### The band gap of AlN (wurtzite) as a function of biaxial strain in the (10-10) plane

The aim of this series is to determine at which biaxial strain in the (10-10) plane the band gap of AlN (wurtzite) reaches 4.01 eV, within 0.01 eV. Calculations with PBE in VASP are used to answer this. Runs are possible at -1, -0.5, 0, +0.5 and +1 % and at no other settings.

The initial run was made at 0 % and produced 4.06 eV. To determine the direction of change, given that the value is too high, a second run was made at -0.5 %. It produced 4.10 eV.

On a straight-line estimate through the last two results, the target lies at about +0.62 %. The next run was therefore made at +0.5 %, the nearest possible setting, and gave 4.01 eV. The result is within the tolerance, so no further runs are required.

A summary of every run described above follows, listed in the order in which the runs were completed.

| strain (%) | band gap (eV) |
|---|---|
| 0 | 4.06 |
| -0.5 | 4.10 |
| 0.5 | 4.01 |